This search uses PBE in GPAW 26.7.0 to find the pressure at which ScTaGe2O6 (Fm-3m) reaches a band gap of 1.788 eV within 0.010 eV. Only a fixed set of settings is available for the runs, namely 0, 4, 8, 12 and 16 GPa.

A first run at 0 GPa returns 1.600 eV.
We started at the edge of the range of settings. That result was too low, which left only the settings on one side as candidates. Of these, 8 GPa came next, with a result of 1.715 eV.
The last two runs define a straight line, and it meets the target at about 13.1 GPa. Since 12 GPa is the nearest setting we can use, we run there and find 1.767 eV.
We moved in the right direction but stopped short of the target. Going on to 16 GPa gives 1.816 eV.
The target of 1.788 eV falls between the results of the neighbouring settings 12 GPa and 16 GPa. Because neither result is within the tolerance and there is nothing in between to try, the search ends here. The closest result, 1.767 eV, comes from 12 GPa. A straight-line estimate between the two gives about 13.7 GPa.

The table below lists every run described above, in the order in which it was made.

| pressure (GPa) | band gap (eV) |
|---|---|
| 0 | 1.600 |
| 8 | 1.715 |
| 12 | 1.767 |
| 16 | 1.816 |